The biaxial strain in the (100) plane required for PbTiO3 (P4mm) to have a strain normal to the plane of 1.0 %, within a tolerance of 0.2 %, is found through a series of PBE calculations in VASP 6.6.1. Runs can be carried out at -2.4, -1.2, +1.2 and +2.4 %, and at no other setting.

The opening run is made at +2.4 % and gives -1.7 %. Physical reasoning fixes the next step. The present value is too low, and a crystal that is stretched in a plane usually gets thinner across it, so the search continues with +1.2 %, giving -0.9 %. A linear estimate from the last two results places the target near -1.7 %. The closest setting available, -1.2 %, yields 0.9 %. With the result inside the tolerance, the search is complete after three runs.